**Volume per atom of crystals of three elements: search for a set value**

We seek, among 12 crystals of three elements, one whose volume per atom is 34.224 Å³ within 0.800 Å³, calculating the volume per atom of one candidate at a time with PBEsol in the unnamed code.

The mean atomic mass of each candidate is already known:

```
candidate         mean atomic mass (u)
BaTiO3 (P4mm)                     46.6
GaAlSb2 (P3m1)                    85.1
NbMoN2 (P-31m)                    54.2
SrSnO3 (I4/mcm)                   50.9
HfV3N4 (Pm-3m)                    48.4
CdHg3Te4 (P-43m)                 153.1
GaIn5As6 (P3m1)                   91.1
MgCd2O3 (P3m1)                    49.5
Si4GeC3 (P-43m)                   27.6
Ti3NbSi4 (Pmm2)                   43.6
In3AsN2 (I-4m2)                   74.6
Ti3NbO8 (Cmmm)                    30.4
```

For crystals of three elements, earlier results indicate that mean atomic mass and volume per atom mostly rise together: a higher mean atomic mass usually means a larger volume per atom. The next candidate is picked on this basis.

First candidate: SrSnO3, with a volume per atom of 13.207 Å³. The result falls short of the target. Next: GaIn5As6, whose mean atomic mass is higher (91.1 u). Result: 27.291 Å³. Since the last result is too low, the next candidate has a higher mean atomic mass: CdHg3Te4, at 153.1 u, giving 34.423 Å³. This crystal is the one sought, and the search ends.